Tuning the volume per atom of CdS (wurtzite) by biaxial strain in the (0001) plane

Target: a volume per atom of 25.424 Å³ for CdS (wurtzite), within 0.040 Å³. Setting: biaxial strain in the (0001) plane. Method: PBE in Quantum ESPRESSO. Calculations are available only at -2.4, -1.6, -0.8 and 0 %.

The search begins at 0 %, with a result of 26.164 Å³. Because stretching a crystal usually gives it more volume, a result that is too high points to −1.6 %. That setting gives 25.685 Å³.

The last two runs suggest, by a straight line, about −2.47 %. The closest setting we can use is −2.4 %. It yields 25.444 Å³. This value is close enough to 25.424 Å³. The search is complete after three runs.